Among 9 crystals that contain tungsten, one with a minimum direct gap of 1.069 eV, within 0.020 eV, was sought. Each candidate was calculated in turn with LDA in VASP. All crystal structures came from an earlier relaxation with PBE+D3(BJ).

The mean atomic mass was available for all candidates before the search and is shown in the following table.

| candidate | mean atomic mass (u) |
|---|---|
| WMo3S8 (Pmm2) | 60.68 |
| WMoSeS3 (P3m1) | 75.82 |
| WMoSe4 (Pmma) | 99.28 |
| WMoS4 (C2/m) | 68.01 |
| WMoSe3S (Pmn2_1) | 91.46 |
| W2SeS3 (P3m1) | 90.47 |
| W4Se7S (P3m1) | 110.02 |
| W3MoTe4Se4 (Pmm2) | 122.81 |
| W2MoS6 (Cm) | 72.89 |

Candidates were chosen using a trend seen in earlier results for crystals that contain tungsten, where a higher mean atomic mass mostly came with a smaller minimum direct gap. The search started from WMoSe4, which gave 1.022 eV. Since the value was too low, WMoSe3S was calculated next, as its mean atomic mass of 91.46 u was lower. The result was 1.077 eV. This crystal met the target of 1.069 eV and was therefore the one sought.